For Ta2NbCo9 (P4/mmm), the pressure is sought at which the volume per atom equals 11.324 Å³ within 0.030 Å³. All runs use PBE in CP2K. Runs exist for 0, 5, 10 and 15 GPa only.

At 0 GPa, the starting point, the result is 11.922 Å³. The value so far is too high. Since pressure lowers the volume per atom, the next setting is 5 GPa, on the side this points to. It gives 11.697 Å³. The last two runs, joined by a straight line, point to roughly 13.3 GPa. 15 GPa is the closest setting available and yields 11.309 Å³. That result meets the target of 11.324 Å³ within the tolerance, so no further runs are needed.

Listed in order of execution, the runs are as follows.

```
pressure (GPa)  volume per atom (Å³)
0                             11.922
5                             11.697
15                            11.309
```